Calculations with LDA in CP2K were used to locate the thickness of a film with (0001) faces at which the work function of In (P6_3/mmc) came to 4.141 eV, within 0.009 eV. Only the settings 5.4, 8.1, 13.6 and 19 Å were available for the calculations.

A first calculation was performed at 8.1 Å and yielded 4.193 eV. As the value lay above the target and its dependence on the setting was not yet known, a second point at 19 Å was calculated. It gave 4.114 eV. The target lay between the results at 8.1 Å and 19 Å, so the next run was made at 13.6 Å, between them. It gave 4.145 eV. This met the target of 4.141 eV within the tolerance, completing the search after three runs.